At which biaxial strain in its plane does the ionisation energy of Ge2SeS (single layer) reach 4.464 eV, within 0.010 eV? Calculations with PBEsol in GPAW answer this. Runs are possible only at 0, +0.5, +1 and +1.5 %.

Start at 0 %. The result is 4.383 eV. Run one used an end setting and came out too low. That leaves settings on one side only. Next is +1 %, which gives 4.549 eV. From the last two runs, a straight line puts the target at about +0.49 %. The nearest setting is +0.5 %. There we get 4.467 eV. The result is close enough to 4.464 eV. The search ends after three runs.